Band gap across crystals of space group P3m1 that contain sulfur: finding a crystal with a set value

Among 11 crystals of space group P3m1 that contain sulfur, we search for one with a band gap of 1.3 eV within 0.1 eV, calculating each candidate separately with PBEsol in Quantum ESPRESSO 7.5. All geometries come from an earlier relaxation with PBE. The candidates, with their known mean atomic mass, are:

\begin{tabular}{lr}
\hline
candidate & mean atomic mass (u) \\
\hline
Be3Cd3Se5S & 66 \\
CaZn2HgS4 & 62 \\
MgCdSeS & 62 \\
YAuS2 & 87 \\
MgHg3Se2S2 & 106 \\
Hg6Se5S & 136 \\
Cd3Hg3Se5S & 114 \\
MgZnSeS & 50 \\
Zn6Se5S & 68 \\
Zn5PbSe3S3 & 72 \\
Mg3TeSeS & 52 \\
\hline
\end{tabular}

For crystals of space group P3m1 that contain sulfur, a higher mean atomic mass mostly goes with a smaller band gap, as earlier results show. We use this to choose. To start, we take Hg6Se5S, which gives 0.0 eV. Too low, then. Next is Zn5PbSe3S3, whose mean atomic mass of 72 u is lower, and it yields 0.7 eV. To bring the value up, the next candidate has a lower mean atomic mass: MgZnSeS (50 u). It returns 1.5 eV. A straight line through the last two results puts the target at a mean atomic mass of about 56 u. Of the remaining candidates, Mg3TeSeS (52 u) comes nearest and gives 1.3 eV. With this crystal the search ends after four runs.